For NaLiS2 (P3m1), the share of S replaced by Se is varied until the lattice parameter c reaches 10.44 Å within 0.03 Å, with each run calculated by PBE in Quantum ESPRESSO. At settings other than 0, 25, 50, 75 and 100 %, no runs could be done.

We start at 0 %, which gives 10.03 Å. With the first run at the limit of the range and its value too low, only the settings on the far side were left to try. 25 % came next and gave 10.17 Å. The last two runs give a linear estimate of about 73 %. The nearest setting to this is 75 %, where the result is 10.45 Å. The difference from the target is within the tolerance, and the search was complete after three runs.

The following table gives every run from this section in the order of calculation.

\begin{tabular}{lr}
\hline
share replaced (\%) & c (Å) \\
\hline
0 & 10.03 \\
25 & 10.17 \\
75 & 10.45 \\
\hline
\end{tabular}